**A search over the biaxial strain in the (001) plane for a wanted mean nearest-neighbour distance of Ni3Ag3Sn2 (P4mm)**

At which biaxial strain in the (001) plane does the mean nearest-neighbour distance of Ni3Ag3Sn2 (P4mm) reach 2.6458 Å, within 0.0007 Å? This is answered by calculations with PBEsol in VASP. The possible settings for a run are limited to -3.6, -2.4, -1.2 and 0 %, so the answer has to be found among these values.

At -2.4 %, the starting point, the calculation gives 2.6433 Å. The value so far is too low. Since stretching a crystal usually moves its atoms apart, the next run moves to 0 %, which gives 2.6477 Å.

From the last two results a linear estimate of -1.0 % follows. The nearest available setting to this is -1.2 %, which gives 2.6457 Å. The result lies close enough to the target of 2.6458 Å, and the search stops after three runs.